## Search among crystals that contain lead for a target maximum zone-centre phonon frequency without LO shift

Which of 10 crystals that contain lead has a maximum zone-centre phonon frequency without LO shift of 504.02 cm⁻¹, within 20.00 cm⁻¹? To answer this, I calculated the maximum zone-centre phonon frequency without LO shift of one candidate after another with PET-MAD-S 1.6 in UPET. Each candidate's mean nearest-neighbour distance was already available from earlier calculations. I list them here.

| candidate | structure | mean nearest-neighbour distance (Å) |
|---|---|---|
| Pb4SeS3 | Pmmm | 2.9973 |
| LiPbAs | P4_2/mmc | 2.6273 |
| Al2Pb | CdI2 type | 2.9145 |
| HgPbS2 | P3m1 | 2.6350 |
| Pt2SiPb | Pmc2_1 | 2.4943 |
| Ag2Pb | antifluorite | 2.8957 |
| SrPbF4 | P4/mmm | 2.5274 |
| SiPbP2 | P3m1 | 2.3596 |
| SrZr2PbS6 | Pmm2 | 2.5587 |
| Cd2SnPb2Te5 | R3m | 3.1259 |

Earlier results for crystals that contain lead show that those with a larger mean nearest-neighbour distance mostly have a lower maximum zone-centre phonon frequency without LO shift. I used this to guide the choice of the next candidate.

1. Starting with Pb4SeS3, I obtain 215.86 cm⁻¹.
2. Since the result falls short of the target, the next candidate has a smaller mean nearest-neighbour distance. I took Pt2SiPb (2.4943 Å) and obtained 356.86 cm⁻¹.
3. Because this is too low, I picked SiPbP2 next, with a smaller mean nearest-neighbour distance (2.3596 Å). The calculation yields 505.82 cm⁻¹.

This crystal is therefore the one I was looking for.